**Minimum direct gap of SrLi4Se2I2 (P4/mmm) as a function of strain along [110] under uniaxial stress**

At which strain along [110] under uniaxial stress does the minimum direct gap of SrLi4Se2I2 (P4/mmm) reach 2.96 eV, within 0.01 eV? We answer this with mBJ calculations in VASP 6.6.1. The crystal structures were relaxed beforehand with PBEsol. Settings available for runs: -2, -1, 0, +1 and +2 %. Intermediate values are not covered.

Starting at −2 %, the result is 2.89 eV.
0 % is tried next and gives 2.93 eV. It was the only direction left, because the first run used an extreme setting and its value was too low.
The change was in the right direction but too small. A run at +1 % yields 2.96 eV.
This matches the target of 2.96 eV within tolerance. The search stops after three runs.